I look for the share of Ga replaced by Al that gives GaN (zinc blende) a longitudinal speed of sound of 9.286 km/s, within 0.200 km/s. Method: PBEsol, run in VASP. The available settings are 0, 25, 50, 75 and 100 %, and nothing in between.

The first run, at 25 %, gives 7.862 km/s.

Below the target. To find the direction, I add a run at 0 %. It gives 7.344 km/s.

A straight line through the last two runs reaches the target at about 94 %. The nearest setting available is 100 %, which gives 10.556 km/s.

The last two points, joined by a straight line, put the target near 60 %. Closest available: 50 %. It gives 8.525 km/s.

From a straight line through the last two runs: about 69 %. Next run at 75 %, the closest I can use. Result: 9.382 km/s.

This is close enough to 9.286 km/s. The search ends after five runs.